We want the minimum direct gap of Ga2In2Se3S (P3m1) to be 0.774 eV, within 0.030 eV, and vary the biaxial strain in the (0001) plane to get there. The calculations use PBE+D3(BJ) in VASP. The calculations are limited to -3, -2, -1 and 0 %, and no other settings are possible.

At 0 % the result is 0.593 eV.

Next run: -1 %, which gives 0.759 eV. It was chosen because the first run used a setting at one end of the range and gave too low a value, so all remaining candidates lie on one side. Since this lies within the tolerance, the setting is accepted and the search ends.